We determine the pressure at which the minimum direct gap of CdPtH6 (R-3) reaches 2.699 eV within 0.010 eV, using r2SCAN calculations in Quantum ESPRESSO 7.5. Input structures were relaxed with PBEsol in a separate step. Calculations are available only at the following settings: 0, 1.5, 3 and 6 GPa.

An initial run at 0 GPa gives 2.774 eV. An extreme setting was tried first. Its result was too high, which leaves only the settings on one side of it. Of these, 1.5 GPa is run next and gives 2.700 eV. This agrees with the target within the tolerance. The search ends after two runs.